My aim was to find a crystal among 11 germanium-doped crystals with a substitution energy of -0.337 eV, allowing a deviation of 0.060 eV. Each candidate was calculated separately with PBEsol in the unnamed plane-wave code.

From earlier calculations, I already knew the distance to the site's neighbours of each candidate. These values are listed here:

| candidate | crystal structure | defect | mean distance to neighbours (Å) |
|---|---|---|---|
| Fe2Si | I4/mmm | Ge-doped, cell of 27 atoms | 2.39 |
| Hf3Si2 | P4/mbm | Ge-doped, cell of 30 atoms | 2.74 |
| Cu2HgSiTe4 | I-42m | Ge-doped, cell of 40 atoms | 2.65 |
| WP2 | Cmc2_1 | Ge-doped, cell of 36 atoms | 2.27 |
| Nb3In | Pm-3n | Ge-doped, cell of 32 atoms | 2.85 |
| B2PN | P3m1 | Ge-doped, cell of 36 atoms | 1.96 |
| CaSb2 | Cmcm | Ge-doped, cell of 24 atoms | 3.02 |
| Zr2InC | P6_3/mmc | Ge-doped, cell of 32 atoms | 3.20 |
| In8As5N3 | I-4m2 | Ge-doped, cell of 32 atoms | 2.62 |
| NaSn2 | C2/m | Ge-doped, cell of 24 atoms | 2.76 |
| NiSi | Pnma | Ge-doped, cell of 32 atoms | 2.46 |

Since earlier results for germanium-doped crystals show that a larger distance to the site's neighbours mostly means a lower substitution energy, I used the distance to the site's neighbours to decide where to look next. I started with Ge-doped B2PN, which gave 2.212 eV. To bring the result down, I went to Ge-doped CaSb2, which has a larger distance to the site's neighbours (3.02 Å). Its result was 0.328 eV. Since the result was above the target, I moved to a larger distance to the site's neighbours and tried Ge-doped Zr2InC (3.20 Å), which gave -0.338 eV. So this is the crystal I was searching for, and I stopped at this point.